Matching a wanted band gap among crystals of space group Pbcn

The question is which of 9 crystals of space group Pbcn reaches a band gap of 3.505 eV, within 0.200 eV. We answer it by calculating one candidate after the other with LAK in VASP 6.6.1. The atomic positions and cell shapes come from an earlier relaxation with PBEsol.

For every candidate the mean atomic mass is known beforehand, and we list it below.

\begin{tabular}{lr}
\hline
candidate & mean atomic mass (u) \\
\hline
W2C & 126.6 \\
La2O3 & 65.2 \\
Mo2C & 68.0 \\
In2O3 & 55.5 \\
Ir2Se3 & 124.3 \\
TiO2 & 26.6 \\
Y2O3 & 45.2 \\
Al2O3 & 20.4 \\
TaAlO4 & 45.3 \\
\hline
\end{tabular}

We let earlier results for crystals of space group Pbcn guide the choice. In those, a higher mean atomic mass mostly came with a smaller band gap. The search opens with W2C. Its band gap is 0.000 eV. This is too low, so we turn to a crystal with a lower mean atomic mass: La2O3, whose mean atomic mass is 65.2 u. It gives 4.537 eV. A linear estimate from the last two results points to a mean atomic mass of about 79.2 u. Of those left, Mo2C is nearest at 68.0 u. It gives 0.000 eV. With three runs completed, the search has found nothing, and it is worth seeing why it stops. The rule guiding the search, applied to the results so far, calls for a mean atomic mass between 65.2 u and 68.0 u when aiming at 3.505 eV. No untried candidate falls between those values. The closest we came was 4.537 eV, for La2O3.